**Identifying a crystal with a prescribed ionisation energy among films that contain oxygen**

Calculations with PBE in GPAW are used to find, among 8 films that contain oxygen, a crystal with an ionisation energy of 7.54 eV, within 0.10 eV. The candidates are treated one at a time. Previous calculations have established the mean nearest-neighbour distance of each candidate. The table below presents these values.

| candidate | crystal structure | film | mean nearest-neighbour distance (Å) |
|---|---|---|---|
| TaAlO4(110) | C2/m | 10.9 Å | 1.86 |
| ZrGeO4(001) | I4_1/a | 10.7 Å | 1.86 |
| Rh2O3(0001) | R-3c | 7.0 Å | 1.99 |
| Cu2O(111) | Pn-3m | 10.0 Å | 1.87 |
| CuBiSeO(100) | P4/nmm | 4.0 Å | 2.24 |
| TaNO(001) | P2_1/c | 10.3 Å | 1.98 |
| CdSO4(100) | Pmn2_1 | 6.6 Å | 1.62 |
| BaSrO2(110) | P4/mmm | 8.2 Å | 2.60 |

The choice of candidates draws on earlier results for films that contain oxygen, which indicate that a larger mean nearest-neighbour distance mostly goes together with a lower ionisation energy.

The search begins with BaSrO2(110), for which the calculation gives 3.05 eV. To raise the result, a candidate with a smaller mean nearest-neighbour distance is selected, namely TaAlO4(110) (1.86 Å). It yields 6.98 eV. The result is below the target, which points to a crystal with a smaller mean nearest-neighbour distance. For CdSO4(100), with a mean nearest-neighbour distance of 1.62 Å, the value obtained is 7.62 eV. The result matches the target of 7.54 eV within the tolerance, so this crystal is identified as the one sought.